**Tuning the mean nearest-neighbour distance of GaAlAs2 (P-4m2) by biaxial strain in the (001) plane**

Problem: for GaAlAs2 (P-4m2), which biaxial strain in the (001) plane brings the mean nearest-neighbour distance to 2.4303 Å within 0.0020 Å? Each trial is a PBEsol calculation in VASP 6.6.1. Only the settings -4.5, -3, -1.5 and 0 % can be used for runs.

Run 1, at 0 %, gives 2.4552 Å. So far the result is too high, and stretching a crystal usually moves its atoms apart. This points to -3 %, which gives 2.4294 Å. Within tolerance at -3 %, with 2.4294 Å. Total: two runs.